Calculations with PET-MAD-S 1.6 in UPET were run to find the strain along [111] under uniaxial stress that brings the volume per atom of CoSe2 (Pa-3) to 16.455 Å³, within 0.010 Å³. Only the following settings are available for the runs: -1, 0, +1 and +2 %.

Starting at +2 %, the calculation yields 16.523 Å³.
So far the value is too high. Since stretching a crystal usually gives it more volume, the next setting lies on the side that corrects this, and +1 % gives 16.448 Å³.
Since the result falls within the tolerance of the target, the search ends.